The aim is the pressure at which the density of SrRuO3 (I4/mcm) comes to 6.55 g/cm³, within 0.01 g/cm³. The runs use r2SCAN in VASP 6.6.1. Calculations are available only at 0, 1.5, 3 and 4.5 GPa.

The search starts at 0 GPa, which gives 6.45 g/cm³.
The value so far is too low. Since pressure raises the density, the next run uses 1.5 GPa, which gives 6.50 g/cm³.
The linear estimate from the last two runs is about 3.0 GPa. The closest setting available is 3 GPa, which gives 6.55 g/cm³.
This matches the target within the tolerance. The search ends here, after three runs.